The aim was a lattice parameter a of 3.282 Å for AlGaIn2N4 (P3m1), with a tolerance of 0.004 Å, reached by varying the pressure. All runs were done in SevenNet at the SevenNet-0+D3(BJ) level. Runs were available for 0, 3, 6, 9 and 12 GPa, and only for these.

At 0 GPa, the starting point, the result was 3.339 Å. The value so far was too high. Because pressure usually shortens the lattice parameters, the next run used 6 GPa, which gave 3.299 Å. The straight line through the last two points crossed the target at about 8.5 GPa. At 9 GPa, the nearest setting, the result was 3.281 Å. Since this met the target within the tolerance, the search was complete after three runs.